We search 15 single layers for one with an ionisation energy of 5.790 eV, within 0.100 eV, computing candidates one by one with PBEsol in PySCF 2.15.1. Prior to these calculations, each structure was relaxed using PBE. From earlier calculations, the band gap of every candidate is already known:

| candidate | band gap (eV) |
|---|---|
| InS | 1.6 |
| WTe2 | 1.0 |
| MoTe2 | 1.1 |
| ScBiTeSe2 | 0.8 |
| ZnCdBr4 | 3.3 |
| InTe | 1.3 |
| Ga4Te2SeS | 1.2 |
| SiSeS | 2.8 |
| GaTe | 1.3 |
| GaSe | 1.7 |
| InSe | 1.3 |
| GeSnCl4 | 2.3 |
| SiSe2 | 2.6 |
| BiSb3Te4Se2 | 0.6 |
| Sc2BiSbTe4Se2 | 0.6 |

For single layers, earlier results mostly pair a larger band gap with a higher ionisation energy. Candidates are picked with this in mind. For SiSeS, the first candidate, the result is 6.033 eV. Above target, so we choose a smaller band gap. SiSe2 (2.6 eV) gives 5.791 eV. This crystal is the one sought, so the search ends after two runs.